**Finding the pressure that gives Si (Pm-3m) a target volume per atom**

For Si (Pm-3m), the volume per atom should come to 15.503 Å³, within 0.060 Å³. Calculations with PBEsol in Quantum ESPRESSO 7.5 determine the pressure needed. Calculations are available only at the following settings: 0, 2.5, 5 and 10 GPa.

A first calculation at 0 GPa yields 15.829 Å³.
The value so far is too high. Since pressure lowers the volume per atom, the next run moves to 2.5 GPa, which gives 15.491 Å³.
The result is close enough to the target of 15.503 Å³, and the search stops here.